**Finding the biaxial strain in its plane that gives ZrHfSe4 (single layer) the wanted minimum direct gap**

The aim here is to find the biaxial strain in its plane at which ZrHfSe4 (single layer) has a minimum direct gap of 0.52 eV, within 0.02 eV. The calculations use PBE in GPAW 26.7.0. We only have calculations at 0, +1, +2 and +3 %, so those are the settings to choose from.

A first calculation at +2 % comes out at 0.76 eV. That is too high, and one run doesn't show which way to go, so a second run follows at +1 %. It gives 0.65 eV. Drawing a straight line through the last two results puts the target near -0.2 %. The nearest setting we can use is 0 %, with a result of 0.53 eV. This hits the target. The setting is 0 %, with a value of 0.53 eV, found in three runs.